The target is a density of 7.178 g/cm³ for Mo2TeSe2S (P3m1), within 0.007 g/cm³. The setting to vary is strain along [0001] under uniaxial stress. Each run uses PBE+D3(BJ) in GPAW. The settings at which a calculation may be performed are restricted to -2.25, -1.5, -0.75 and 0 %.

A first calculation at 0 % gives 7.042 g/cm³. So far the result was too low. It is known that stretching a crystal usually lowers its density. That pointed to -1.5 % as the next setting. The run gave 7.134 g/cm³. A straight line through the last two runs reaches the target at about -2.22 %. The nearest available setting is -2.25 %. It gives 7.179 g/cm³. This is within the tolerance. The search ends here.